This memo reports a search among 14 crystals that contain potassium for one with a formation energy of -0.92 eV/atom, to within 0.10 eV/atom. Candidates are calculated one after another with PBEsol using CP2K 2026.2. The table below lists the volume per atom of each candidate, taken from earlier calculations.

```
candidate                 volume per atom (Å³)
KNbSO2 (P4mm)                            18.28
KHBr2 (I4/mcm)                           27.50
Rb2KVO8 (I-42m)                          15.37
K4Ag2BiAs (Amm2)                         32.41
K2H4BrCl5O2 (P1)                         24.91
KTaS3 (R3m)                              22.54
KSn2Br5 (I4/mcm)                         30.76
KCdP (P4/nmm)                            25.18
KSnI3 (cubic perovskite)                 47.70
KSbP2 (Fd-3m)                            47.84
KSbSO2 (P4mm)                            19.70
KMgF3 (cubic perovskite)                 13.02
KSrTaNbO6 (F-43m)                        12.86
KNaTe (P4/nmm)                           34.53
```

Earlier results for crystals that contain potassium show that those with a larger volume per atom mostly have a higher formation energy. This guides the choice of candidates. Rb2KVO8 was calculated first and gives -1.35 eV/atom. With the result too low, the search moves to KSbSO2, whose volume per atom is 19.70 Å³, a larger value. It yields -0.97 eV/atom. The crystal meets the requirement, so no further candidates are checked. Total: two runs.